## Setting the product of resistivity and mean free path of Ag (fcc) by varying the pressure

Using r2SCAN in the unnamed code, we search for the pressure at which the product of resistivity and mean free path of Ag (fcc) equals 8.35 ×10⁻¹⁶ Ω m², give or take 0.01 ×10⁻¹⁶ Ω m². Since calculations could be done at 0, 1.5, 3 and 4.5 GPa only, the question must be answered among these values.

We begin at 0 GPa and obtain 8.50 ×10⁻¹⁶ Ω m². Too high at the outermost setting: the remaining candidates all lie on one side. Moving to 1.5 GPa, we obtain 8.42 ×10⁻¹⁶ Ω m². Fitting a straight line to the last two runs puts the target at about 2.8 GPa. We take 3 GPa, as close as we can get, and find 8.35 ×10⁻¹⁶ Ω m². That is close enough to 8.35 ×10⁻¹⁶ Ω m², and the search stops after three runs.